### A survey of crystals that contain niobium for a prescribed mean nearest-neighbour distance

To find a crystal with a mean nearest-neighbour distance of 2.191 Å, within 0.010 Å, among 8 crystals that contain niobium, the candidates are calculated successively with PBE+D3(BJ) in the unnamed code.

The table below gives the mean atomic mass of every candidate, which is known in advance.

```
candidate	structure	mean atomic mass (u)
NbMo3Se8	Pm	84.38
NbPtSe2S2	P3m1	85.01
TaNbW2Se4S4	P-6m2	90.47
NbMoSe2S2	P3m1	68.49
ScNbSe2S2	Pm	59.99
Ba2ScNbO6	Fm-3m	50.85
Ba2NbAlO6	Fm-3m	49.05
NbWMo2Te8	Pm	124.12
```

In earlier results for crystals that contain niobium, the mean atomic mass and the mean nearest-neighbour distance mostly rise together, those with a higher mean atomic mass having a larger mean nearest-neighbour distance. This serves as a guide to the choice.

The first calculation, for NbWMo2Te8, gives a mean nearest-neighbour distance of 2.744 Å.

The result lies above the target. A candidate with a lower mean atomic mass is therefore selected, namely Ba2ScNbO6, at 50.85 u, and its calculation yields 2.196 Å.

This crystal thus satisfies the criterion, and the search ends here.